Screening of crystals of space group I-42m that contain tellurium by band gap

Among 10 crystals of space group I-42m that contain tellurium, a crystal with a band gap of 1.074 eV, to within 0.040 eV, was sought. Candidates were calculated one after another with PBE, using GPAW.

Previously calculated values of the mean nearest-neighbour distance for the candidates were as follows.

```
candidate   mean nearest-neighbour distance (Å)
Mn2InCuTe4                               2.6599
Li3PTe4                                  2.6046
Ag2HgSiTe4                               2.6668
K2TiHgTe4                                2.9063
CdCu2SnTe4                               2.6653
Mn2InAgTe4                               2.7350
Cu2HgSiTe4                               2.6216
ZnGa2Te4                                 2.6769
MnAl2Te4                                 2.6720
Li3AsTe4                                 2.6746
```

In earlier results for crystals of space group I-42m that contain tellurium, crystals whose mean nearest-neighbour distance was larger mostly also had a larger band gap. Candidates were chosen with this in mind.

The search began with CdCu2SnTe4, which gave a band gap of 0.000 eV. Being too low, the result led to the choice of K2TiHgTe4, a crystal with a larger mean nearest-neighbour distance of 2.9063 Å, which yielded 1.133 eV. Being too high, the result led to the choice of Mn2InAgTe4, a crystal with a smaller mean nearest-neighbour distance of 2.7350 Å, which yielded 0.942 eV. The search ended without a match. The results so far, together with the rule that guided the search, placed the mean nearest-neighbour distance of the wanted crystal between 2.7350 Å and 2.9063 Å, but none of the untried candidates had a mean nearest-neighbour distance in that range. The closest result was that of K2TiHgTe4, at 1.133 eV.